We looked for a crystal among 8 crystals that contain niobium whose minimum direct gap is 2.35 eV, with a tolerance of 0.06 eV. Each candidate was calculated in turn with PBEsol in VASP. From earlier calculations we already know the formation energy for every candidate. These values are shown here:

```
candidate           formation energy (eV/atom)
Y2TaNbO8 (Immm)                         -3.182
LuYTaNbO8 (P2)                          -3.309
NbAu3Se4 (P-43m)                        -0.314
Li2TaNbO6 (P4/mmm)                      -2.577
Na2NbBiO6 (R3)                          -1.882
TaNbAl2O8 (Immm)                        -2.935
TaNbS5 (P2/m)                           -0.634
NbAg3Te3Se (R3m)                        -0.249
```

To pick candidates, we used a trend from earlier results for crystals that contain niobium. There, a higher formation energy mostly comes with a smaller minimum direct gap.

For TaNbAl2O8, our first candidate, we get a minimum direct gap of 1.57 eV. This is lower than we want, so we went to LuYTaNbO8, whose formation energy of -3.309 eV/atom is lower. We get 3.75 eV. A straight line through the last two results puts the target at a formation energy of about -3.069 eV/atom. Of the candidates left, Y2TaNbO8 comes nearest (-3.182 eV/atom), and it gives 2.43 eV. That is where we had to stop. Our results and the search rule point to a formation energy somewhere between -3.182 eV/atom and -2.935 eV/atom, and none of the candidates left on the list sits in that range. Y2TaNbO8 came closest, with 2.43 eV.